## GeS (rock salt): adjusting the share of S replaced by Te to match a given mean nearest-neighbour distance

In this exercise we ask at which share of S replaced by Te the mean nearest-neighbour distance of GeS (rock salt) reaches 2.8836 Å, within 0.0100 Å. We answer it with PBEsol calculations in GPAW. For this exercise, a calculation can be done at 0, 25, 50, 75 and 100 %, but not in between or beyond these values.

The first run, at 0 %, gives 2.6679 Å. We began at one end of the range and got a value below the target. The search can only continue in one direction now. Trying 50 % gives 2.8263 Å.

From the last two results, a straight line suggests about 68 %. So we try 75 %, the nearest available setting. The result is 2.8890 Å. The result falls within the tolerance, so the search is finished after three runs.

To keep track of the steps, the following table gives each run in turn, starting with the first.

\begin{tabular}{lr}
\hline
share replaced (\%) & mean nearest-neighbour distance (Å) \\
\hline
0 & 2.6679 \\
50 & 2.8263 \\
75 & 2.8890 \\
\hline
\end{tabular}